# Locating the shear strain between [001] and [010] at which MgAlSe2I (P2/m) attains a required mean nearest-neighbour distance

At which shear strain between [001] and [010] does the mean nearest-neighbour distance of MgAlSe2I (P2/m) come to 2.5875 Å within 0.0020 Å? This was determined from a series of PBEsol calculations performed with VASP 6.6.1. Runs are available at 0, +1.8, +3.6 and +5.4 % and at no other settings.

At +5.4 %, the calculated value is 2.5588 Å. An undershoot at the very first run, which used the outermost setting, leaves a single direction open. Moving one step in that direction, to +1.8 %, gives 2.5810 Å. The last two values, joined by a straight line, point to about +0.7 %. Since 0 % is the closest available setting, it was used next and gives 2.5929 Å. The search ends without a setting inside the tolerance. The results for 0 % and +1.8 %, which are neighbours in the list of available settings, bracket the target of 2.5875 Å. The nearer result is that for 0 %, namely 2.5929 Å, and a straight line between the two would meet the target at about +0.8 %.